The aim is to find the biaxial strain in its plane at which PtSnSe4 (single layer) has a mean nearest-neighbour distance of 2.5364 Å, within 0.0020 Å. Each run is a PET-MAD-S 1.6 calculation in UPET. No settings other than -3, -1.5, 0, +1.5 and +3 % can be run.

At 0 %, the result is 2.5584 Å.
Value too high. The correction follows from the fact that stretching a crystal usually moves its atoms apart, so −3 % is run next and gives 2.5372 Å.
That meets the target of 2.5364 Å. Search complete.